Out of 10 crystals that contain zirconium, the goal is one with a density of 6.23 g/cm³, within 0.30 g/cm³. Candidates are calculated one after another with SCAN in VASP 6.6.1. The mean atomic mass of each candidate, known in advance, is listed here.

\begin{tabular}{lr}
\hline
candidate & mean atomic mass (u) \\
\hline
ZrCdS3 (R-3c) & 60 \\
BaSrZrHfO6 (F-43m) & 59 \\
Zr2CS (P6\_3/mmc) & 57 \\
Zr2PdSb3 (P-4m2) & 109 \\
ZrTiSi4 (F222) & 42 \\
ZrAlNi2 (P6\_3/mmc) & 59 \\
Zr2CuSb3 (P-4m2) & 102 \\
ZrW2 (cubic Laves) & 153 \\
ZrHf2CN (R3m) & 95 \\
Sr2ZrTiO6 (P4mm) & 41 \\
\hline
\end{tabular}

Looking at earlier results for crystals that contain zirconium, the ones with a higher mean atomic mass mostly show a higher density, so the mean atomic mass serves as a guide in the choice.

The first candidate is Sr2ZrTiO6, and its density comes out at 5.18 g/cm³. We are below the target, so I chose BaSrZrHfO6, which has a higher mean atomic mass (59 u). The calculation gives 6.87 g/cm³. A straight line through the last two results puts the target at a mean atomic mass of about 52 u. Of the remaining candidates, Zr2CS comes nearest (57 u), and it gives 6.09 g/cm³. So this crystal is the one, found after three runs.